### Uniaxial stress of Si (diamond) as a function of strain along [110] under uniaxial stress

The strain along [110] under uniaxial stress at which the uniaxial stress of Si (diamond) reaches −2.5 GPa, within 0.2 GPa, is sought by calculations with SCC-DFTB in DFTB+. Runs are restricted to -1.5, -0.75, +0.75 and +1.5 %.

The search is started at +0.75 %, where 1.2 GPa is obtained. Because more stretching needs more tensile stress, and the value so far is too high, the search was moved to −1.5 %. A value of −2.5 GPa was found. With this, −2.5 GPa is reached within the tolerance, and no further setting is tried.